Among 11 crystals that contain cerium, we look for a Debye temperature of 548.6 K, within 5.0 K. One candidate at a time, SevenNet-l3i5 calculations in SevenNet give the Debye temperature.

The following table gives the volume per atom of the candidates, taken from earlier calculations.

| candidate | structure | volume per atom (Å³) |
|---|---|---|
| CeYCu4Si2Ge2 | P4mm | 16.7 |
| Ce3ZrO8 | P4/mmm | 13.0 |
| Ce2SnO6 | P-3m1 | 12.9 |
| CeZr3O8 | Pm-3m | 11.9 |
| Ce2CuO4 | I4/mmm | 13.5 |
| CeNO4 | I4_1/amd | 12.0 |
| KCeRu2O6 | P4/mmm | 12.4 |
| CeO2 | fluorite | 13.6 |
| Ba2CeNbO6 | P4/mmm | 16.3 |
| CeIr3B | Pm-3m | 15.7 |
| Ce3ZrO8 | Pm-3m | 13.0 |

Among crystals that contain cerium, a larger volume per atom mostly goes with a lower Debye temperature, according to earlier results. This guides which candidate we try.

We begin with CeO2 and obtain a Debye temperature of 430.7 K.

Since the value is too low, we try CeZr3O8, which has a smaller volume per atom (11.9 Å³). It gives 548.6 K.

This crystal matches the target of 548.6 K, and the search ends.